Selecting a crystal from crystals that contain silicon by its band gap

The aim of this numerical experiment is to find, among 11 crystals that contain silicon, one whose band gap is 5.5 eV within 0.2 eV. The band gap is calculated with revPBE+D3(BJ) in CP2K, one candidate at a time. The starting point is the mean nearest-neighbour distance of the candidates, taken from earlier calculations and given in the following table.

```
candidate          mean nearest-neighbour distance (Å)
Si3Ge2PbC2 (P3m1)                                 2.07
CaAlSiH (P3m1)                                    2.05
Si3Ge2SnC2 (P3m1)                                 2.06
Si3N4 (P6_3/m)                                    1.73
SiO2 (Ima2)                                       1.61
Si2GeSnO8 (Pmmm)                                  1.83
SiS2 (rutile)                                     2.23
Si4GeSnC4 (R3m)                                   1.94
Si3N4 (Fd-3m)                                     1.79
SiPbAs2 (R3m)                                     2.44
Si2GeN4 (P2_1/m)                                  1.74
```

In earlier results for crystals that contain silicon, those with a larger mean nearest-neighbour distance have mostly shown a smaller band gap, and the selection of candidates relies on this.

1. For SiPbAs2, with which the search opens, the result is 0.0 eV.
2. Because the last result is too low, we move to Si2GeSnO8, whose mean nearest-neighbour distance of 1.83 Å is smaller. The calculation yields 2.1 eV.
3. This is too low, so the next candidate should have a smaller mean nearest-neighbour distance. We choose SiO2, whose mean nearest-neighbour distance is 1.61 Å, and obtain 5.9 eV.
4. This is too high, so the next candidate should have a larger mean nearest-neighbour distance. We choose Si3N4 (P6_3/m), whose mean nearest-neighbour distance is 1.73 Å, and obtain 4.3 eV.

In total, four runs were carried out, and the search ends without locating the wanted crystal. From the trend in the results and the guiding rule, its mean nearest-neighbour distance ought to lie between 1.61 Å and 1.73 Å, but the remaining candidates all fall outside this window. The nearest value found belongs to SiO2 and amounts to 5.9 eV.